Finding the biaxial strain in the (001) plane that gives SiGe2Pb (P-4m2) the volume per atom we want

For SiGe2Pb (P-4m2), we look for the biaxial strain in the (001) plane that brings the volume per atom to 26.275 Å³, within 0.030 Å³. Each run uses r2SCAN in GPAW. The runs are limited to -1, -0.5, 0, +0.5 and +1 %, and nothing in between.

Running first at 0 %, we get 25.968 Å³.
Right now we are too low. Here the physics helps: stretching a crystal usually gives it more volume. That points us to +0.5 %, which gives 26.117 Å³.
A straight line through our last two results says about +1.03 %. We pick +1 %, the setting nearest to it, and get 26.266 Å³.
This one lands close enough to 26.275 Å³, inside the tolerance, and the search ends.